The task is to identify which of 12 crystals of the WC type reaches a transverse speed of sound of 1.64 km/s within 0.07 km/s. Calculations with MACE-MPA-0 in MACE 0.3.16 treat one candidate at a time. The table below lists each candidate together with its mean atomic mass, which is known beforehand.

```
candidate  mean atomic mass (u)
CoPt                     127.01
ZrS                       61.64
WP                       107.41
CuIr                     127.88
MgAl                      25.64
HfS                      105.28
ErLu                     171.12
TaC                       96.48
CoRh                      80.92
WC                        97.93
CrC                       32.00
FePd                      81.13
```

Among crystals of the WC type, a higher mean atomic mass mostly goes with a smaller value of transverse speed of sound, according to earlier results. The search makes use of this.

Starting with WP, the transverse speed of sound is found to be 3.26 km/s.

Because the result is too high, ErLu is calculated next. Its mean atomic mass of 171.12 u is higher, and it yields 1.65 km/s.

This crystal fulfils the condition, which concludes the search.